**Searching crystals that contain barium for a target bulk modulus**

The runs below search 11 crystals that contain barium for one with a bulk modulus of 158.4 GPa, within 4.0 GPa. Candidates are taken in turn, and each is calculated with SevenNet-l3i5 in SevenNet. Earlier calculations give the mean nearest-neighbour distance of each candidate, and these values are listed in the following table.

```
candidate,mean nearest-neighbour distance (Å)
Ba2ZrSnO6 (P4/mmm),2.276
Ba3Ti2NbO9 (P-3m1),2.199
Ba2SrNb3O9 (Cmmm),2.232
Ba3Zr2Nb2O12 (R-3m),2.191
Ba2TiSnO6 (Fm-3m),2.195
BaMnCoAs2 (I-4m2),2.579
BaZr2PbO6 (Amm2),2.191
Ba6GaBiO2 (P4/mmm),2.988
Ba3Nb2SnO9 (Cmmm),2.253
BaYAs (I4/mmm),2.977
Ba2TaRuO6 (P4/mmm),2.174
```

Earlier results for crystals that contain barium show that those with a larger mean nearest-neighbour distance mostly have a lower bulk modulus, and this guided the choice of candidates.

Calculating BaMnCoAs2 first yields a bulk modulus of 48.8 GPa.

Since the value lies below the target, the search moves to a smaller mean nearest-neighbour distance and takes Ba2TaRuO6 (2.174 Å), which yields 161.2 GPa.

With this the search ended, since this crystal meets the target of 158.4 GPa, after two runs in total.